In this exercise, the pressure is varied until the lattice parameter b of Ti2TaNbN4 (P2/m) lies within 0.0020 Å of 3.0165 Å. The lattice parameter b is calculated with PBE in VASP. Keep in mind that calculations are possible at 0, 4, 8 and 12 GPa only.

Starting at 0 GPa, the result is 3.0550 Å. So far the result is too high, and it is known that pressure usually shortens the lattice parameters. The search therefore continues with 8 GPa and obtains 3.0282 Å.

The last two runs, joined by a straight line, point to about 11.5 GPa. At 12 GPa, the nearest setting available, the result is 3.0159 Å. Since this is within the tolerance, no further runs are needed. In total the search took three runs.

For reference, here are the runs just described, listed in the order in which they were done.

```
pressure (GPa),b (Å)
0,3.0550
8,3.0282
12,3.0159
```